The task: find the thickness of a film with (110) faces at which InSb (zinc blende) has a band gap of 0.82 eV, to within 0.04 eV. We compute with HSE03 in VASP. The calculations start from structures already relaxed with PBE. The set of possible settings consists of 4.7, 9.4, 14.1 and 18.8 Å and nothing in between.

The search begins at 18.8 Å, which gives 0.64 eV. Since the first run sits at the end of the range and falls short, the next step goes the only way left. We try 9.4 Å and obtain 1.13 eV. The target lies between the results at 9.4 Å and 18.8 Å, so we run at 14.1 Å, between them. It gives 0.81 eV. With this run the target 0.82 eV is met within the tolerance. The search is complete after three runs.

Below, the runs appear in the order in which we perform them.

| thickness (Å) | band gap (eV) |
|---|---|
| 18.8 | 0.64 |
| 9.4 | 1.13 |
| 14.1 | 0.81 |